This search looks for the share of Al replaced by Ga at which the shear modulus of Al3InO6 (R3) equals 81.28 GPa, to within 2.00 GPa. All runs are done with SevenNet-l3i5 in SevenNet 0.13.0. The search is limited to the settings 0, 33.3, 66.7 and 100 %, since runs are possible there and nowhere else.

The first run, at 100 %, gives 73.16 GPa. The result of the first run, taken at an end of the available settings, is too low. This leaves the settings on one side only. With 33.3 %, the calculation gives 98.52 GPa. A straight line through the last two runs reaches the target at about 79 %. The nearest available setting is 66.7 %, which gives 81.24 GPa. This is within the tolerance, and the search ends after three runs.